## Screening crystals of three elements for a target transverse speed of sound

Which of 14 crystals of three elements has a transverse speed of sound of 3.035 km/s, within 0.080 km/s? Calculations in UPET 0.3.1 with PET-OMat-S answer this, one candidate after another.

Before the search, the mean atomic mass is known for all candidates. Here are the values.

```
candidate          mean atomic mass (u)
Co2NiCu (P-6m2)                    60.0
Cd3SnS4 (Cmmm)                     73.0
AlGaRu2 (Heusler)                  74.7
ZrCrN2 (P4/mmm)                    42.8
ZnHg2Se3 (C2)                     117.2
Ni2SiGe (Pmm2)                     54.5
Al3InNi4 (Im-3m)                   53.8
Hg3TeS2 (P3m1)                    132.2
HfTaSi (Pnma)                     129.2
Co2GeP (P-6m2)                     55.4
Cd4HgTe5 (I-4)                    128.8
TiTa3Si2 (Fmm2)                   107.8
Hg5Te2S3 (R3m)                    135.4
Ti2CuRu (P4mm)                     65.1
```

Among crystals of three elements, a higher mean atomic mass mostly goes with a lower transverse speed of sound. Earlier results show this. We use it to choose the next candidate.

1. The first crystal tried is Co2NiCu. The result is 2.889 km/s.
2. This result is too low. A crystal with a lower mean atomic mass is tried next. That is Ni2SiGe, with a mean atomic mass of 54.5 u. It gives 2.556 km/s.
3. The result for Ni2SiGe moved away from the target. This goes against the rule of thumb. So the mean atomic mass is not all that counts. The search goes on. Since the result is too low, the next candidate has a lower mean atomic mass. It is ZrCrN2, whose mean atomic mass is 42.8 u. The calculation gives 4.392 km/s.
4. By a straight line through the last two results, the target lies near a mean atomic mass of 51.4 u. We take Al3InNi4, whose mean atomic mass of 53.8 u is closest among those left. It gives 2.973 km/s.

This crystal meets the target within the tolerance. No further candidates are needed.